This section determines the biaxial strain in the (0001) plane at which the volume per atom of Ga3Sb2As (P3m1) reaches 28.14 Å³, within 0.06 Å³, using MACE-MPA-0 calculations in MACE. Calculations are available only at the settings -1.5, -0.75, 0, +0.75 and +1.5 %.

Starting at 0 %, the calculation returns 27.82 Å³. Physical reasoning fixes the next step. The present value is too low, and stretching a crystal usually gives it more volume, so the search continues with +0.75 %, giving 28.13 Å³. This is within the tolerance, and the search ends after two runs.